Question: which pressure brings the lattice parameter a of BaZrAl2O6 (P4/mmm) to 3.71 Å, within 0.01 Å? We use LAK calculations in VASP 6.6.1 to find out. The available settings are 0, 5, 10 and 20 GPa. No other values can be used.

Run 1 is at 0 GPa. We get 3.77 Å. So far the result is too high. We use a known fact here: pressure usually shortens the lattice parameters. This points to 5 GPa, which gives 3.74 Å. A straight line through the last two points crosses the target near 10.0 GPa. The closest setting we can run is 10 GPa. It gives 3.72 Å. The result is within the tolerance. The search is done.